To identify the number of layers giving an ionisation energy of 5.287 eV (tolerance 0.020 eV) for MoSe2 (P6_3/mmc), we performed PBE calculations in GPAW 26.7.0 at several settings. The atomic positions and cell parameters used were those obtained from a previous PBE+D3(BJ) relaxation. Runs are available at 1, 2, 3 and 5 layers and at no other settings.

A calculation at 5 layers gives a value of 4.933 eV.

Since the first run was made at an extreme setting and the value obtained was too low, the remaining settings all lie on one side. Of these, 2 layers is the next, and it gives 5.054 eV.

The previous step fell short of the target while moving the right way. The next setting, 1 layer, gives 5.287 eV.

This lies within the tolerance, and the search ends here.

A full record of the runs, in the order in which they were made, is given below.

```
layers  ionisation energy (eV)
5                        4.933
2                        5.054
1                        5.287
```